**HfSi2SnO8 (I-4m2): setting the minimum direct gap by means of the biaxial strain in the (001) plane**

A search was made for the biaxial strain in the (001) plane at which the minimum direct gap of HfSi2SnO8 (I-4m2) equals 4.731 eV to within 0.020 eV, using HSE06@PBE as implemented in GPAW 26.7.0. Before the calculations, the structures were relaxed with PBE. Calculations are available only at -3.6, -2.4, -1.2 and 0 %, so the search is confined to these settings.

The search begins at 0 %, where the value is 4.401 eV.

With the first run placed at one end of the range of settings and its result too low, the remaining candidates all lay on one side, and the following run, at -2.4 %, gave 4.726 eV. This lies within the tolerance, and the search ended there.